To find the biaxial strain in the (100) plane at which Si2GeSnC2 (Cm) has an in-plane stress of -2.1 GPa (within 0.4 GPa), I ran a series of PBE calculations with VASP 6.6.1. Only -1.5, -0.75, +0.75 and +1.5 % are available as settings for the runs.

The first run, at +1.5 %, gives 3.8 GPa. At this point the result is too high. We know that more stretching needs more tensile stress, so the search moves to +0.75 %, and that run gives 1.9 GPa. A straight line through the last two runs reaches the target at about -0.83 %. The nearest available setting is -0.75 %, which gives -2.0 GPa. With -2.0 GPa at -0.75 %, the target of -2.1 GPa is reached within tolerance, which took three runs.